This section searches 11 crystals of space group Cmm2 for a bulk modulus of 128 GPa within 8 GPa, calculating one candidate after another with PET-OMAD-S in UPET 0.3.1. The table lists the volume per atom of each candidate as obtained in earlier calculations.

```
candidate,volume per atom (Å³)
YNbV5Sn6,18.468
Ta2Nb2C3N,11.136
Cs3Rb3IBr2Cl3,34.981
Y2Al3In3N8,13.903
Y2Sc3In3N8,12.506
V2WMoSi8,12.941
TaNbMo2,16.389
HfTiW2O8,11.322
NbAu3Se2S2,26.296
Si3Ge2PbC2,16.873
Sc3Al3Ga2N8,12.026
```

In earlier results for crystals of space group Cmm2, the bulk modulus mostly falls as the volume per atom rises: a larger volume per atom goes with a lower bulk modulus. The candidates are chosen accordingly. The first candidate is HfTiW2O8, with a bulk modulus of 241 GPa. Since the value lies above the target, NbAu3Se2S2 is chosen for its larger volume per atom of 26.296 Å³. It yields 38 GPa. A straight line through the last two results puts the target at a volume per atom of about 19.657 Å³. Of the crystals left, YNbV5Sn6 comes nearest, with 18.468 Å³, and gives 123 GPa. This crystal is the one sought, and the search ends after three runs.